Searching crystals that contain titanium for a given formation energy

We seek, among 13 crystals that contain titanium, one with a formation energy of -0.320 eV/atom (tolerance 0.040 eV/atom). Candidates are calculated one by one with PET-OMat-S in UPET 0.3.1.

For reference, earlier calculations provide the mean nearest-neighbour distance of every candidate:

| candidate | structure | mean nearest-neighbour distance (Å) |
|---|---|---|
| Ti2CrN3 | I4/mmm | 2.07 |
| TiCrC2 | R-3m | 2.08 |
| TiTaAl4 | P2/m | 2.73 |
| Ti4AlSi4Ge3 | C2 | 2.59 |
| TiCoSi | P-62m | 2.42 |
| Ti3WSi8 | Cm | 2.49 |
| TiNbRu2 | Heusler | 2.71 |
| Ti3Al | P6_3/mmc | 2.82 |
| Ti2CrN3 | P-3m1 | 2.10 |
| TiWN2 | Pmm2 | 2.16 |
| HfTi3Si4 | Pmc2_1 | 2.51 |
| TiRuWC | P6_3mc | 2.27 |
| TiAgGe | P-62m | 2.64 |

In earlier results for crystals that contain titanium, the mean nearest-neighbour distance and formation energy mostly rise together, a larger mean nearest-neighbour distance going with a higher formation energy. This shapes the choice.

First, Ti2CrN3 (I4/mmm): -1.336 eV/atom. Too low. We therefore take TiTaAl4, whose mean nearest-neighbour distance is larger (2.73 Å), and obtain -0.344 eV/atom. We have found the crystal matching -0.320 eV/atom, after two runs.